Among 13 crystals that contain zinc, one with a minimum optical phonon frequency of 51.34 cm⁻¹, within 6.00 cm⁻¹, is sought. Calculations use PBEsol in GPAW 26.7.0, one candidate per run. Volume per atom for each candidate, from earlier calculations:

```
candidate            volume per atom (Å³)
Zn3HgTe2Se2 (Pmm2)                 26.532
ZnSiN2 (P3m1)                      10.460
Zn2HgTeS2 (P3m1)                   23.804
ZnCd2Te2Se (P3m1)                  29.823
Ba2ZnN2 (I4/mmm)                   21.982
CaZnHgS3 (P3m1)                    24.751
HfZnO3 (R-3)                       11.480
Zn2C (antifluorite)                11.244
CaZnSe2 (P3m1)                     27.951
MgZn2Se3 (P3m1)                    23.579
Ti2ZnSi (Pmmm)                     14.386
Zn2AgAu (Heusler)                  15.222
ZnSe (wurtzite)                    22.328
```

Among crystals that contain zinc, volume per atom and minimum optical phonon frequency mostly move in opposite directions in earlier results: a larger volume per atom goes with a lower minimum optical phonon frequency. The search uses this.

1. Candidate 1: Ti2ZnSi. Result: 138.16 cm⁻¹.
2. The result is above the target, so the next candidate has a larger volume per atom: Zn2HgTeS2, at 23.804 Å³. It gives 14.56 cm⁻¹.
3. By a linear estimate from the last two results, the target lies at a volume per atom near 21.001 Å³. Ba2ZnN2, at 21.982 Å³, is the closest remaining candidate and gives 79.24 cm⁻¹.
4. From a straight line through the two latest results, the target corresponds to a volume per atom of about 22.768 Å³. The next candidate is ZnSe, at 22.328 Å³, with a result of 51.52 cm⁻¹.

ZnSe meets the target with 51.52 cm⁻¹, after four runs.